We seek, among 13 crystals that contain nickel, a crystal whose transverse speed of sound is 1.905 km/s, to within 0.030 km/s. Candidates are calculated one after another with SevenNet-l3i5 in SevenNet. The table below lists the mean nearest-neighbour distance of each candidate, as known from earlier calculations.

```
candidate,mean nearest-neighbour distance (Å)
CoNi2IrSi4 (Pm),2.309
AlNi7 (I4/mmm),2.475
Fe2CoNi (I4/mmm),2.448
ThNiSn (half-Heusler),2.845
FeNi2Pt (P-6m2),2.496
Ti2FeNiO6 (R3),1.920
Al3NiRhRu (P4mm),2.565
MnCoNi3Pt3 (P-4m2),2.582
AlNi (CsCl type),2.500
Fe3NiSb4 (P2/m),2.567
Co3Ni2Ru (P-3m1),2.483
CoNiSiGe (P2_1),2.362
Ti3Ni2 (P-3m1),2.543
```

Among crystals that contain nickel, a larger mean nearest-neighbour distance has in earlier results mostly gone together with a lower transverse speed of sound. The search draws on this tendency.

A first calculation for Al3NiRhRu gives a transverse speed of sound of 2.766 km/s.

The result exceeds the target. We therefore turn to ThNiSn, whose mean nearest-neighbour distance of 2.845 Å is larger. Its value is 1.897 km/s.

The tolerance is satisfied. The search ends with this crystal.